Lattice parameter a of Si7C5 (P3m1) as a function of pressure

The question addressed here is at which pressure the lattice parameter a of Si7C5 (P3m1) comes to 3.1578 Å, allowing a deviation of 0.0020 Å. Calculations with MEAM, run in LAMMPS, are used to answer it. Calculations in this data set can be run only at 0, 1.5, 3, 4.5 and 6 GPa, and no intermediate settings are available.

The first run, at 1.5 GPa, gives 3.1680 Å.

The result up to here was too high. Given that pressure usually shortens the lattice parameters, the appropriate next setting was 4.5 GPa, and it gave 3.1472 Å.

According to a linear estimate based on the last two runs, the target is reached at about 3.0 GPa. The nearest available setting is 3 GPa, where the result is 3.1574 Å.

The result falls within the tolerance around the target 3.1578 Å, which ended the search after three runs.